We search for the thickness of a film with (100) faces at which the work function of VO2 (rutile) equals 5.533 eV within 0.010 eV, using PBE in GPAW 26.7.0. Runs can only be done at 4.6, 6.9, 9.2 and 11.5 Å. Nothing in between is available.

The search begins at 6.9 Å, with a result of 5.780 eV. With the value too high and no trend from one run, the next calculation at 4.6 Å gives 5.527 eV. The run at 4.6 Å gives 5.527 eV, which meets the target, after two runs in total.